# Setting the volume per atom of GeC (Pm) through the strain along [100] under uniaxial stress

This section determines, by calculation with r2SCAN in VASP, the strain along [100] under uniaxial stress that gives GeC (Pm) a volume per atom of 12.72 Å³ to within 0.01 Å³. At settings other than -1, 0, +1 and +2 %, no runs could be done.

The first run, at +1 %, gives 12.62 Å³. It is known that stretching a crystal usually gives it more volume. With the current value too low, the search therefore moves to +2 %, where the result is 12.72 Å³. The result therefore agrees with the target of 12.72 Å³ within the tolerance, and no further run is needed.